# Which thickness of a film with (11-20) faces gives Zn2AsBr (R3m) the minimum direct gap we want?

For Zn2AsBr (R3m), the aim is a minimum direct gap of 0.72 eV, within 0.09 eV. The question is what thickness of a film with (11-20) faces gets there, and LDA calculations in the unnamed plane-wave code answer it. Runs are possible at 4, 6.1, 8.1 and 10.1 Å, and at no other settings.

The first run, at 6.1 Å, gives 1.39 eV. Too high, then. To learn which way the value moves, a second calculation at 4 Å follows, and it yields 2.59 eV. The last step went the wrong way, so the next run is on the other side, at 8.1 Å. It gives 1.14 eV. The direction was right but the distance was not, so 10.1 Å comes next, with a result of 0.71 eV. That meets the target: at 10.1 Å, the value is 0.71 eV, after four runs in all.

All the runs mentioned so far appear in the table below, listed in the order in which they were made.

\begin{tabular}{lr}
\hline
thickness (Å) & minimum direct gap (eV) \\
\hline
6.1 & 1.39 \\
4 & 2.59 \\
8.1 & 1.14 \\
10.1 & 0.71 \\
\hline
\end{tabular}